# Finding the strain along [010] under uniaxial stress that gives W3MoSi6Ge2 (Pm) a target mean nearest-neighbour distance

This search asks at which strain along [010] under uniaxial stress the mean nearest-neighbour distance of W3MoSi6Ge2 (Pm) reaches 2.588 Å, within 0.001 Å. PBEsol calculations in GPAW answer it. A run is possible at 0, +1, +2 and +3 %, and at no setting in between or beyond.

At 0 %, the first calculation yields 2.595 Å. A value that is too high at the outermost setting leaves only one direction open. The search therefore tries +1 % next and obtains 2.591 Å. The last two runs, joined by a straight line, point to about +1.8 %. The closest available setting, +2 %, gives 2.588 Å. That matches the target of 2.588 Å within the tolerance, and the search ends after three runs.